For SrTiO3 (cubic perovskite), we want the biaxial strain in the (001) plane at which its volume per atom equals 12.278 Å³ within 0.040 Å³. Runs with PET-OMAD-S in UPET settle this. The settings available for the runs were 0, +1.5, +3 and +4.5 %, and no others.

Starting with 0 %, we get 11.771 Å³.

The value so far is too low. Since stretching a crystal usually gives it more volume, the next setting should lie on the side that corrects this, so we try +1.5 %, which gives 12.025 Å³.

Drawing a straight line through the last two results, we expect the target at about +3.0 %. The nearest setting we can use is +3 %. It gives 12.287 Å³.

The result is within the tolerance, so the search is complete after three runs in total.

To keep track of them, the runs are listed here in the same order in which they were done.

| strain (%) | volume per atom (Å³) |
|---|---|
| 0 | 11.771 |
| 1.5 | 12.025 |
| 3 | 12.287 |